We are given 9 crystals of space group P3m1 and need one with an effective hole mass of 0.900 mₑ, to within 0.030 mₑ. Candidates are calculated one by one using WC in GPAW 26.7.0. The minimum direct gap of each candidate is known from earlier calculations and is listed in the table below.

```
candidate,minimum direct gap (eV)
MgCd2S3,1.465
MgZnCdSe3,0.949
ScBN2,1.980
YScO3,4.056
Al3SbAs2,0.687
Al3AsP2,2.340
MgHgTeSe,0.328
MgCd2Te3,1.040
MgCd2Se3,0.920
```

Since earlier results for crystals of space group P3m1 show that a larger minimum direct gap mostly comes with a larger effective hole mass, the minimum direct gap serves as a guide.

The first candidate is MgCd2Se3, whose effective hole mass comes out as 0.240 mₑ.

Too low, then. Next is YScO3, whose minimum direct gap of 4.056 eV is larger, and it yields 0.884 mₑ.

That result matches the target of 0.900 mₑ, and the search stops after two runs.